The question here is at which share of Ti replaced by Hf the mean nearest-neighbour distance of Ti2SiGe (Pmmm) reaches 2.6719 Å, within 0.0050 Å. Calculations with PBEsol in GPAW 26.7.0 are used to answer it. Within this work, runs are possible at 0, 25, 50, 75 and 100 % and at no other settings.

First, 25 % is tried, giving 2.6458 Å. One run does not reveal in which direction a higher value lies, so a second run is made at 75 %. The result is 2.6955 Å. The last two runs, joined by a straight line, place the target at about 51 %. At 50 %, the nearest setting to that, the result is 2.6746 Å. The tolerance is satisfied at this point, which concludes the search.